For TaW2N3 (R32), we search for the biaxial strain in the (0001) plane that gives a volume per atom of 10.153 Å³ within 0.020 Å³, calculating each setting with MACE-MPA-0 in MACE. Keep in mind that calculations are available only at 0, +1, +2 and +3 %, so the answer has to be one of these settings.

The first run, at +1 %, gives 10.285 Å³. So far the result is too high. Recall that stretching a crystal usually gives it more volume. Following that, we try 0 % next and obtain 10.153 Å³. This meets the target of 10.153 Å³ within the tolerance, so no further runs are needed.